Which biaxial strain in the (001) plane gives HfMo2O8 (C2/c) the wanted density

At which biaxial strain in the (001) plane does the density of HfMo2O8 (C2/c) reach 5.911 g/cm³, within 0.020 g/cm³? PBEsol calculations in VASP answer this. Only the settings -2, -1, 0, +1 and +2 % can be computed.

The search starts at -2 %, which gives 6.077 g/cm³. It is known that stretching a crystal usually lowers its density. The value so far is too high, so the search continues with -1 %, which yields 6.000 g/cm³.

By a linear estimate the target lies at about +0.2 %. The run at 0 %, the nearest setting, gives 5.924 g/cm³. This is within the tolerance, so the search ends.